### A wanted maximum zone-centre phonon frequency without LO shift for GaN (wurtzite), reached by changing the biaxial strain in the (11-20) plane

Goal: the biaxial strain in the (11-20) plane at which the maximum zone-centre phonon frequency without LO shift of GaN (wurtzite) reaches 641.3 cm⁻¹, within 3.0 cm⁻¹. Calculations use PBEsol in VASP 6.6.1. The available settings are 0, +1.2, +2.4 and +3.6 %. No others can be run.

At 0 %, the first calculation gives 677.1 cm⁻¹.

Run one was at an extreme setting. The value was above the target. Only one direction is left to search. +1.2 % was tried next. Result: 658.9 cm⁻¹.

By a straight line through the last two results, the target lies near +2.4 %. +2.4 % is the closest setting available. It yields 640.0 cm⁻¹.

Target met: +2.4 % gives 640.0 cm⁻¹. Runs made: three runs.

All runs are listed below in the order they were made.

\begin{tabular}{lr}
\hline
strain (\%) & max. phonon at Γ, no LO shift (cm⁻¹) \\
\hline
0 & 677.1 \\
1.2 & 658.9 \\
2.4 & 640.0 \\
\hline
\end{tabular}